Searching among crystals that contain aluminium for a target transverse speed of sound

We search among 8 crystals that contain aluminium for a crystal with a transverse speed of sound of 4.6 km/s, within 0.1 km/s. We calculate the transverse speed of sound for one candidate at a time with PET-OMat-S in UPET. We list the volume per atom of all candidates, taken from earlier calculations, in the table below.

| candidate | volume per atom (Å³) |
|---|---|
| Al5Co2Ir3 (C2/m) | 12.976 |
| K2NaAlAsP (Ima2) | 26.956 |
| Li3TiAl2O6 (C2/m) | 8.778 |
| AlIn2AsP2 (I-4m2) | 25.313 |
| Al2Ga2P3Cl3 (C2) | 20.756 |
| TiTaAl8Co2 (Imm2) | 14.604 |
| AlAgHg2S4 (I-42m) | 24.198 |
| Al4SeC2S (I-4) | 16.118 |

The choice of candidates follows a trend seen in earlier results for crystals that contain aluminium. In these, a larger volume per atom usually comes with a lower transverse speed of sound. Al5Co2Ir3 comes first, with a calculated transverse speed of sound of 2.9 km/s. The value falls short of the target. We therefore choose Li3TiAl2O6, whose volume per atom is smaller at 8.778 Å³, and obtain 4.6 km/s. The value matches the target of 4.6 km/s within the tolerance, so this crystal ends the search after two runs.